Target lattice parameter c of MgP4 (P2_1/c): search over the share of P replaced by As

This search seeks the share of P replaced by As for which the lattice parameter c of MgP4 (P2_1/c) equals 7.5355 Å within 0.0300 Å. All runs are PBEsol calculations in VASP. Only the settings 0, 12.5, 50, 75 and 100 % are available for calculation.

The search starts at 12.5 %, which gives 7.5917 Å. The value lies too high. To find which way to go, the next run is at 50 %, and it gives 7.7944 Å.

A straight line through the last two runs reaches the target at about 2 %. The nearest available setting is 0 %, which gives 7.5268 Å. This result matches the target of 7.5355 Å within the tolerance. The search ends here, after three runs.